# Selecting among crystals that contain gallium by formation energy

The task is to find which of 12 crystals that contain gallium has a formation energy of −1.485 eV/atom, within 0.080 eV/atom. The formation energy is calculated for one candidate at a time with LDA in VASP. Values of the mean nearest-neighbour distance, known from earlier calculations, are available for every candidate:

| candidate | mean nearest-neighbour distance (Å) |
|---|---|
| GaInN2 (P3m1) | 1.993 |
| Ga4Se3S (P3m1) | 2.401 |
| Ga3AsP2O12 (C2) | 1.625 |
| Ga2CoRu (P4/mmm) | 2.489 |
| GaInCu2O4 (P2/m) | 1.872 |
| GaP (wurtzite) | 2.334 |
| Ga3InSbP3 (R3m) | 2.418 |
| GaIn3 (Fm-3m) | 3.108 |
| Ga4Te3S3 (Immm) | 2.603 |
| Sc3Ga2N5 (I4/mmm) | 2.147 |
| Ga3As2P (Imm2) | 2.369 |
| ScZnGaO4 (R3m) | 1.945 |

The choice of candidate follows a trend from earlier results for crystals that contain gallium: where the mean nearest-neighbour distance is larger, the formation energy is mostly higher as well. Calculation of ScZnGaO4 comes first and gives −2.704 eV/atom. Too low. The next candidate, Ga2CoRu, has a larger mean nearest-neighbour distance of 2.489 Å and gives −0.354 eV/atom. Drawing a straight line through the last two results places the target near a mean nearest-neighbour distance of 2.227 Å. Next is Sc3Ga2N5 (2.147 Å), which gives −1.461 eV/atom. With this value inside the tolerance, the crystal is the one sought, and the workflow finishes after three runs.